Among 15 crystals that contain germanium, we look for one with a transverse speed of sound of 4.209 km/s, to within 0.100 km/s. Candidates are calculated one after another with PET-OMAD-S in UPET 0.3.1.

The mean atomic mass of each candidate is already known and is listed below.

```
candidate           mean atomic mass (u)
VSiGe (I4mm)                        50.6
ZnAg2GeTe4 (I-4)                   108.0
Si4Ge5Sn (I-4m2)                    59.4
Si3GeC2 (C222)                      30.2
Si4Ge5Sn2C (Cm)                     60.4
TiMoSi2Ge2 (C2)                     57.5
ZrGeO4 (Cmmm)                       38.0
KGeSb (P6_3mc)                      77.8
Si2Ge3SnC6 (Cm)                     38.7
PdRuGe2 (Pmc2_1)                    88.2
ZrHfSiGe (Pm)                       92.6
Ru3MoGe4 (R3)                       86.2
Mg2Ge2SbAs2P (C2)                   62.1
BaSr2Al3Ge3H3 (R3)                  51.2
Si5Ge5Sn2 (Cm)                      61.7
```

Earlier results hold a useful trend for crystals that contain germanium. Their transverse speeds of sound mostly fall as their mean atomic masses rise, so a higher mean atomic mass points to a lower transverse speed of sound, and this guides the choice.

First comes BaSr2Al3Ge3H3, whose transverse speed of sound is 2.873 km/s.

The value falls short of the target. A crystal with a lower mean atomic mass is next, Si3GeC2 with 30.2 u, and it gives 5.122 km/s.

Joining the last two results by a straight line gives a mean atomic mass of about 38.7 u. Among those left, Si2Ge3SnC6, at 38.7 u, is nearest. Its result is 4.955 km/s.

Too high, so we move to a higher mean atomic mass. For VSiGe, with 50.6 u, the result is 4.273 km/s.

The match is within the tolerance, so the search over crystals is complete.